Question: which of 12 crystals of two elements has a volume per atom of 11.3 Å³, within 0.6 Å³? The volume per atom is calculated for one candidate at a time with PW91 in SIESTA.

Known values of mean atomic mass for all candidates are given in the following table.

| candidate | structure | mean atomic mass (u) |
|---|---|---|
| GaCu3 | P6_3/mmc | 65 |
| InCu2 | P6_3/mmc | 81 |
| PdO2 | rutile | 46 |
| CdO | zinc blende | 64 |
| ZrB2 | P6/mmm | 38 |
| AlRh | CsCl type | 65 |
| Mg2Sn | antifluorite | 56 |
| TaGe | zinc blende | 127 |
| ZrNi | Cmcm | 75 |
| SnSb | P4/mmm | 120 |
| CdAg | CsCl type | 110 |
| MnZn | CsCl type | 60 |

For crystals of two elements, earlier results link a higher mean atomic mass to a larger volume per atom in most cases. The choice of candidates follows that trend. Run 1: ZrB2, with 10.3 Å³. Too low. Moving to a higher mean atomic mass, the next candidate is PdO2 (46 u), which gives 11.1 Å³. This is the crystal the search was looking for, so it ends here.